**Search among crystals that contain hafnium for a crystal with a set formation energy**

Among 14 crystals that contain hafnium, a crystal with a formation energy of -2.857 eV/atom, within 0.100 eV/atom, is sought. Candidates are calculated one after the other with PBEsol in SIESTA. For each candidate, the mean nearest-neighbour distance has been determined in earlier calculations. These values are collected in the table below.

| candidate | structure | mean nearest-neighbour distance (Å) |
|---|---|---|
| HfNbW2Si4 | Pmm2 | 2.58 |
| ZrHfSi2S2 | Imma | 2.58 |
| Zr2HfN3 | Immm | 2.25 |
| HfSnO4 | I4_1/amd | 1.99 |
| HfTi2CN2 | C2/c | 2.14 |
| Hf2CoPt3Si4 | P-4m2 | 2.44 |
| ZrHf | R-3m | 3.14 |
| CaHfO2F2 | R3m | 2.14 |
| LaHfCoAu | Amm2 | 2.58 |
| HfTi2VSi8 | Pm | 2.50 |
| Zr3HfAlInN2 | P3m1 | 2.44 |
| Hf3Ti2Si3 | P6_3/mcm | 2.66 |
| HfTa2MoC4 | R3m | 2.22 |
| Hf2SiSnO8 | P-1 | 1.91 |

For crystals that contain hafnium, it is known from earlier results that a larger mean nearest-neighbour distance mostly goes with a higher formation energy. Candidates are chosen with this in mind. A first calculation was made for LaHfCoAu, giving -0.224 eV/atom. That is too high, so the next candidate should have a smaller mean nearest-neighbour distance: Hf2SiSnO8, with a mean nearest-neighbour distance of 1.91 Å. It gives -2.835 eV/atom. The result matches the target, -2.857 eV/atom, and this crystal is accepted. The search is completed after two runs.